Question: at which biaxial strain in the (0001) plane does the mean nearest-neighbour distance of Hf2NiPtSn2 (R3m) reach 2.627 Å, within 0.001 Å? Calculations with PBEsol in VASP are used to find out. We can set up runs at -1.5, -0.75, 0, +0.75 and +1.5 % and at no other setting.

Run 1, at 0 %, yields 2.631 Å. So far the value is too high. Known from physics: stretching a crystal usually moves its atoms apart. Next run uses −0.75 % and gives 2.627 Å. Target reached, and the search ends after two runs.